We searched for the share of Si replaced by Ge that gave NiPtSi2 (P4mm) a lattice parameter a of 3.360 Å, within 0.007 Å. The calculations used PBEsol in VASP 6.6.1. We could run the calculations at 0, 25, 50, 75 and 100 % and at no other settings.

The search began at 0 %, which gave 3.263 Å. The first run had used the setting at one end of the range. Its result was too low. Only settings on one side were left. The next was 50 %. It gave 3.318 Å.

That moved toward the target, but too little. We went further, to 75 %. It gave 3.358 Å. This was within the tolerance. The search stopped.